For BN (zinc blende), the pressure is changed until the density is 3.584 g/cm³, within 0.007 g/cm³. All runs are done with PBEsol in Quantum ESPRESSO 7.5. Only the values 0, 4, 8, 12 and 16 GPa can be sampled in the calculations.

A first run at 0 GPa yields 3.511 g/cm³. The value is too low at this point. We moved to 8 GPa, since pressure raises the density. The new value is 3.582 g/cm³. The result is within the tolerance, so the search stops. In total we made two runs.